Which of 10 crystals that contain magnesium has a band gap of 3.6 eV, to within 0.1 eV? The band gap is calculated with PBE in FLEUR, one candidate at a time. Before these calculations were made, each structure was relaxed using PBEsol. Each candidate's mean atomic mass is available in advance, and the values are set out below.

```
candidate          mean atomic mass (u)
MgHgS2 (P-4m2)                    72.25
MgBe2N2 (P-3m1)                   14.07
MgZnO2 (P-6m2)                    30.42
MgZn2CdSe2S2 (P2)                 61.19
MgNi2Sn (Heusler)                 65.10
MgZn2CdTe4 (P3m1)                 97.23
MgZn2Cd3O6 (C2)                   49.02
MgCuAs (P4/nmm)                   54.26
Sr2MgWO6 (I4/m)                   47.94
MgO (zinc blende)                 20.15
```

In earlier results for crystals that contain magnesium, those with a higher mean atomic mass have mostly had a smaller band gap, so we choose candidates with this in mind.

The search opens with MgZn2Cd3O6, which gives 0.4 eV.

The target has not been reached, and so the next choice is MgBe2N2, with a lower mean atomic mass (14.07 u). This gives 4.1 eV.

The straight line through the last pair of results reaches the target at a mean atomic mass of about 18.79 u. We therefore take MgO, whose mean atomic mass is 20.15 u, and find 3.6 eV.

This crystal is therefore the one we wanted, found after three runs.